# Finding the strain along [110] under uniaxial stress that gives La2In8Ir (P4/mmm) a chosen volume per atom

Calculations with r2SCAN in VASP seek the strain along [110] under uniaxial stress at which the volume per atom of La2In8Ir (P4/mmm) equals 25.52 Å³, within 0.02 Å³. Calculations are available only at -2, -1, 0, +1 and +2 %.

At 0 %, the first result is 25.30 Å³. The last result was too low. In general, stretching a crystal usually gives it more volume. This led to +1 % as the next setting, with a result of 25.41 Å³.

A straight line through the last two runs reaches the target at about +2.0 %. The nearest available setting is +2 %. It gives 25.52 Å³. This is within the tolerance, and the search ended.

The runs are collected in the table below. They are listed in the order in which they were carried out.

```json
[
  {"strain (%)": 0, "volume per atom (Å³)": 25.30},
  {"strain (%)": 1, "volume per atom (Å³)": 25.41},
  {"strain (%)": 2, "volume per atom (Å³)": 25.52}
]
```